## Selecting a crystal from crystals of space group Fm-3m by its effective hole mass

The task is to identify, among 10 crystals of space group Fm-3m, a crystal whose effective hole mass equals 2.085 mₑ within 0.070 mₑ. Calculations are performed with PBEsol in GPAW for one candidate at a time. Values of the minimum direct gap from earlier calculations are available for all candidates and are listed below.

```
candidate,minimum direct gap (eV)
Ba2ZnTeO6,0.8
Ca6TiO8,3.5
NbAlPb2O6,2.6
Cs2CdPbBr6,2.5
Cs2CdPbCl6,3.1
Cs2NaSbCl6,3.2
Rb2KInF6,5.5
Cs2NaBiF6,5.1
In2SnF6,3.1
Cs2CdPbI6,1.6
```

Earlier results for crystals of space group Fm-3m show that those with a larger minimum direct gap mostly also have a larger effective hole mass, and this guides the choice of the next candidate.

The first candidate is Cs2CdPbI6, for which the effective hole mass comes out as 0.462 mₑ.

The result is below the target, so we continue with Cs2CdPbCl6, a candidate with a larger minimum direct gap (3.1 eV), and obtain 0.555 mₑ.

Because the last result is too low, we move to Rb2KInF6, whose minimum direct gap of 5.5 eV is larger. The calculation yields 2.105 mₑ.

This lies within the tolerance around the target of 2.085 mₑ, so this crystal is the one sought, found after three runs.